Using PET-OMAD-S calculations in UPET 0.3.1, one crystal at a time, we look among 13 crystals that contain aluminium for a shear modulus of 32.6 GPa, within 4.0 GPa. From earlier calculations we have the formation energy for each candidate. These values are shown below.

| candidate | structure | formation energy (eV/atom) |
|---|---|---|
| Al6BiSb5 | P-4m2 | −0.08 |
| TiAlPd2 | Heusler | −0.77 |
| YAl2InN4 | P2/m | −0.97 |
| Al2Ga4P3N3 | P3m1 | −0.48 |
| YAlInN3 | C2/m | −0.83 |
| AlGaIn2Sb4 | P3m1 | −0.08 |
| AlIn3Sb2As2 | Pm | −0.15 |
| Na4AlAgSn2 | C2/m | −0.13 |
| Al2GaB5N8 | Pm | −0.96 |
| Al2GaSbAs2 | P3m1 | −0.26 |
| TiAl2Ru | F-43m | −0.53 |
| AlInTl2Se4 | I-42m | −0.60 |
| AlGa2In2N5 | C222 | −0.50 |

For crystals that contain aluminium, earlier results indicate that formation energy and shear modulus mostly run against each other. A higher formation energy tends to mean a smaller value of shear modulus, and we let this steer the search.

We start with YAl2InN4, for which the calculation gives 121.7 GPa. The value lies above the target, so the next candidate should have a higher formation energy. We take Al2GaSbAs2, with −0.26 eV/atom, and obtain 32.7 GPa. This crystal is therefore the one we were looking for.